Which of the 11 crystals of space group C2/m has a density within 0.200 g/cm³ of 6.089 g/cm³? I calculated the candidates in turn with HSE06, using VASP. For guidance, the table gives the known mean atomic mass of every candidate.

| candidate | mean atomic mass (u) |
|---|---|
| Sr2AgAuO4 | 68 |
| SnPb5Se6 | 136 |
| BaBiO3 | 79 |
| Sr2ScRuO6 | 42 |
| Ba2TaBiO6 | 76 |
| LaAlAg2O4 | 56 |
| Nb2O5 | 38 |
| LaInAu2O4 | 89 |
| LaGaAu2O4 | 83 |
| LaAlAu2O4 | 78 |
| Ca2YRuO6 | 37 |

Among crystals of space group C2/m, a higher mean atomic mass has generally gone together with a higher density in earlier results. The selection here is guided accordingly.

For the first candidate, LaAlAu2O4, the density comes out as 8.650 g/cm³. That is too high, so the next candidate should have a lower mean atomic mass: Ca2YRuO6, at 37 u. It gave 4.734 g/cm³. A linear estimate from the last two results points to a mean atomic mass near 51 u. The closest remaining candidate is LaAlAg2O4, at 56 u, which gives 6.161 g/cm³. This crystal is therefore the one that was sought.